# How the share of K replaced by Rb can be chosen to give K3Cr2AgO8 (P-3m1) a required mean nearest-neighbour distance

In this example we ask at which share of K replaced by Rb the mean nearest-neighbour distance of K3Cr2AgO8 (P-3m1) reaches 1.94 Å, within 0.01 Å. We answer the question with calculations using PBE in GPAW 26.7.0. Only the settings 0, 33.3, 66.7 and 100 % are available for the calculations.

At 33.3 %, the calculated value is 1.96 Å. We are above the target, and from one result we cannot yet tell the direction. We therefore calculate at 0 % as well, with the result 1.94 Å. This is within the tolerance of the target, so the search ends here after two runs.